Using PBE in SIESTA, we look for the biaxial strain in its plane that brings the mean nearest-neighbour distance of TaMoTe4 (single layer) to 2.8053 Å, with a tolerance of 0.0010 Å. The available settings are limited to 0, +1, +2 and +3 %.

Starting at +1 %, the result is 2.7991 Å. Our current value is too low, and stretching a crystal usually moves its atoms apart. The search therefore moves to +3 %, which gives 2.8110 Å.

A linear estimate from the last two runs points to about +2.0 %. The nearest setting we can use is +2 %, and it gives 2.8047 Å. That is within the tolerance, so the search ends here.